Which of these 10 crystals that contain tantalum has a formation energy of -0.53 eV/atom, within 0.08 eV/atom? We calculate the formation energy with PBE in VASP, one candidate at a time. For each candidate, the mean nearest-neighbour distance is known from previous calculations. We list these values first.

```
candidate           mean nearest-neighbour distance (Å)
TiTaGe2 (Pmm2)                                     2.74
Li2Ta2P3Cl3 (Amm2)                                 2.53
HfTi2Ta2Si5 (R3m)                                  2.57
TiTaNbNi9 (P4mm)                                   2.57
TaAlCoRh (P4mm)                                    2.56
TaNb3CN3 (R3m)                                     2.20
TaGePbBiO6 (F-43m)                                 2.22
Ta2NbBiO10 (Pm)                                    1.93
ScTaGe2O8 (I-4)                                    1.85
Zr3Hf2TaN6 (P3m1)                                  2.26
```

Among crystals that contain tantalum, a larger mean nearest-neighbour distance has mostly gone with a higher formation energy in earlier results. This tells us where to look first.

1. We begin with TiTaNbNi9, which gives -0.27 eV/atom.
2. To bring the result down, we pick a crystal with a smaller mean nearest-neighbour distance, namely Li2Ta2P3Cl3 at 2.53 Å. The calculation gives -0.59 eV/atom.

This result agrees with -0.53 eV/atom within the tolerance, and the search ends with this crystal after two runs.